Which of the 16 crystals that contain copper reaches a mean nearest-neighbour distance of 2.1143 Å, within 0.0300 Å? The candidates are calculated in turn with vdW-DF-C09, using SIESTA.

The mean atomic mass is already known for each candidate and is listed below.

| candidate | structure | mean atomic mass (u) |
|---|---|---|
| CuIr | Cmmm | 127.88 |
| InCu | Imma | 89.18 |
| Sr2CuO3 | Immm | 47.80 |
| Al2CuAsSe2 | I-4m2 | 58.40 |
| CoCuSnBi | P3m1 | 112.54 |
| Sc3CuO | Pm-3m | 42.88 |
| BaCu2O2 | I4_1/amd | 59.28 |
| V2CuHO6 | R3 | 26.24 |
| Zn5CuO6 | P3m1 | 40.54 |
| NiCu2 | fluorite | 61.93 |
| In2Cu3Ag | Amm2 | 88.02 |
| Ni2Cu3 | Immm | 61.60 |
| Cu2ZnSnSe4 | I-42m | 78.38 |
| Al3NiCu2 | Fmm2 | 44.46 |
| CuBiS2 | Amm2 | 84.16 |
| Co5CuTe8 | F-43m | 98.50 |

Among crystals that contain copper, a higher mean atomic mass has mostly been found together with a larger mean nearest-neighbour distance in earlier results. The search makes use of this.

Starting with CoCuSnBi, the mean nearest-neighbour distance is found to be 2.5586 Å. The result exceeds the target. The next candidate therefore has a lower mean atomic mass: NiCu2 (61.93 u), which gives 2.3366 Å. Since the value lies above the target, Zn5CuO6 follows, with its lower mean atomic mass of 40.54 u. It yields 1.9642 Å. From the last two results, a linear estimate places the target near a mean atomic mass of 49.16 u. Sr2CuO3, with 47.80 u, is the nearest candidate left and gives 2.1339 Å. With this value the target of 2.1143 Å is met within the tolerance, and this crystal is taken as the one sought.